Which of 10 crystals of four elements has a Debye temperature of 301.0 K within 20.0 K? Candidates calculated in turn with PET-OMAD-S using UPET 0.3.1. Known mean atomic mass for all candidates:

| candidate | structure | mean atomic mass (u) |
|---|---|---|
| Cs3KI2Cl2 | I4/mmm | 95.3 |
| ScAlInN3 | P3m1 | 38.1 |
| Ta2Nb2VN5 | P-6m2 | 66.9 |
| Al3Ga2Sb4As | Cm | 78.2 |
| Co4CuPt3O8 | R-3m | 63.3 |
| Al3Ga2In2As7 | I-4m2 | 69.6 |
| Y2GaSn2As | Amm2 | 93.3 |
| Ca2Mg3CdSb4 | Cm | 75.3 |
| Sc2AlBN4 | P4/mmm | 23.0 |
| GaIn3Sb2As2 | P-4m2 | 100.9 |

Previous results for crystals of four elements: higher mean atomic mass, mostly lower Debye temperature. Used to order the candidates. The first candidate, Al3Ga2Sb4As, gives 272.4 K. To bring the result up, Ca2Mg3CdSb4 is calculated next, with a lower mean atomic mass of 75.3 u. It gives 258.4 K. Against the heuristic: Ca2Mg3CdSb4 is further from the target. Mean atomic mass is not all that counts. Continuing. To bring the result up, Al3Ga2In2As7 is calculated next, with a lower mean atomic mass of 69.6 u. It gives 293.5 K. This crystal fits. No further candidates checked.